To find the number of layers at which the mean nearest-neighbour distance of ZrTe2 (CdI2 type) is 2.8918 Å, within 0.0004 Å, I ran a series of calculations with PBE+D3(BJ) in VASP. Runs are possible only at 1, 2, 3 and 5 layers, so that is the set of settings to choose from.

My starting point was 3 layers, and the result there was 2.8905 Å. The value was too low. A single run says nothing about the direction, so the second run went to 1 layer, where the result was 2.8980 Å.

Because the target falls between the values at 1 layer and 3 layers, the obvious next setting was 2 layers, which gave 2.8916 Å. Since this lies within the tolerance, the search was complete after three runs.

Below is the full list of those runs, kept in the order in which they were made.

| layers | mean nearest-neighbour distance (Å) |
|---|---|
| 3 | 2.8905 |
| 1 | 2.8980 |
| 2 | 2.8916 |